Our target is a mean nearest-neighbour distance of 2.395 Å for Zn2SeS (P-4m2), within 0.001 Å. We vary the biaxial strain in the (001) plane and calculate each setting with Stillinger-Weber in LAMMPS. We treat the settings as a discrete list: 0, +0.75, +1.5 and +2.25 %. A run at any value outside this list is not possible.

Our first setting is +2.25 %. It gives 2.407 Å.

The value so far is too high. Since stretching a crystal usually moves its atoms apart, we move to +0.75 %, which gives 2.395 Å. That value lies close enough to the target, 2.395 Å, and we stop after two runs.